The mean nearest-neighbour distance of SrSnO3 (I4/mcm) should come to 2.1434 Å (tolerance 0.0010 Å). The pressure is varied, and each setting is calculated with rigid-ion Morse in LAMMPS 22 Jul 2025. The available settings are 0, 1.5, 3 and 6 GPa, and no others can be run.

Beginning with 0 GPa, the value comes out at 2.1725 Å. Current value too high. As pressure usually brings the atoms closer together, 1.5 GPa is the setting to try now. It gives 2.1648 Å. A straight line through the last two runs reaches the target at about 5.7 GPa. The nearest available setting is 6 GPa, which gives 2.1439 Å. That is within the tolerance of the target, so the search stops here.